I looked for the biaxial strain in the (100) plane at which the mean nearest-neighbour distance of PdPt3Si3Ge (Pm) reaches 2.452 Å, within 0.001 Å, by calculating it with SevenNet-0 in SevenNet 0.13.0. Only -1.5, 0, +1.5 and +3 % can be used as settings.

Starting at 0 %, I obtain 2.446 Å.

At this point the result was too low. It is known that stretching a crystal usually moves its atoms apart, so the next run used +1.5 % and gave 2.449 Å.

Drawing a straight line through the two most recent results puts the target at roughly +3.0 %. The nearest setting I can use is +3 %. It gives 2.453 Å.

This falls within the tolerance, which ends the search after three runs.